The question is which biaxial strain in the (0001) plane gives ZrHfTiN3 (P3m1) a density of 8.78 g/cm³, within 0.01 g/cm³. It is answered by calculations with SevenNet-0, carried out in SevenNet. Calculations are available only at the following settings: 0, +0.75, +1.5 and +2.25 %.

A first calculation at +0.75 % gives 8.83 g/cm³. The next run uses +1.5 % and gives 8.78 g/cm³. This choice follows from the value so far being too high, since stretching a crystal usually lowers its density. The result agrees with the target of 8.78 g/cm³ within the tolerance, so the search stops here.